Which uniaxial strain along z brings the pressure of W (bcc) to -5.0 GPa, give or take 0.6 GPa? Runs with PBEsol in the unnamed plane-wave code settle it. The available runs cover -3, -2.5, -2, -1.5, -1, +0.5, +1, +1.5, +2.5 and +3 % and nothing in between.

The search opens at -2.5 %, where the result is 8.7 GPa. The value so far is too high. Since stretching a crystal lowers the pressure in it, the next setting to try is +1 %, which gives -3.1 GPa.

A linear estimate based on the last two runs lands at about +1.56 %, so the next run uses +1.5 %, the nearest available setting. It gives -4.6 GPa. With the target reached within the tolerance, no further runs are needed. In total the search took three runs.